At which biaxial strain in the (001) plane does GaInAsP (Pmm2) have a band gap of 0.86 eV, within 0.01 eV? We answer this question with HSE06 calculations in VASP 6.6.1. The calculations use crystal structures that we relax beforehand with PBE. For this question, the available settings are -1.5, -0.75, 0, +0.75 and +1.5 %, and we cannot compute any values in between.

We start at 0 % and obtain 0.89 eV. Because the result is too high and one run gives no direction, we add a run at +1.5 %, which yields 0.82 eV.

A straight line through the last two runs reaches the target at about +0.64 %. The nearest available setting is +0.75 %, which gives 0.86 eV. This meets the target of 0.86 eV within the tolerance, and the search finishes after three runs.